# Searching crystals of space group I4/mmm that contain silver for a given mean nearest-neighbour distance

The question is which of 11 crystals of space group I4/mmm that contain silver has a mean nearest-neighbour distance of 2.8484 Å, within 0.0200 Å. The mean nearest-neighbour distance is calculated with PBEsol in VASP, for one candidate at a time. The table below lists the mean atomic mass of each candidate. These values are already known.

```
candidate       mean atomic mass (u)
Ag3Au5                         163.6
Li2Ag2I2O                       71.3
Cd4Ag5                         109.9
CdAg2                          109.4
Cs2AgAuBr6                     105.0
Cs2InAgBr2Cl4                   79.0
Na3Ag2F5                        38.0
Ag5AuPt6                       158.9
Ni8Cu2Ag2Sn3Sb                  80.6
RbAgO                           69.8
SrAg2Si2                        71.9
```

Among crystals of space group I4/mmm that contain silver, the mean atomic mass and the mean nearest-neighbour distance mostly rise together. So a higher mean atomic mass points to a larger mean nearest-neighbour distance. This guides the next choice.

The search starts with Cs2AgAuBr6. It gives 2.7485 Å. This lies below the target. A crystal with a higher mean atomic mass is tried next: Cd4Ag5, at 109.9 u. The result is 2.8799 Å. This lies above the target. A crystal with a lower mean atomic mass is tried next: CdAg2, at 109.4 u. The result is 2.8378 Å. That matches the target. No further crystal needs to be checked.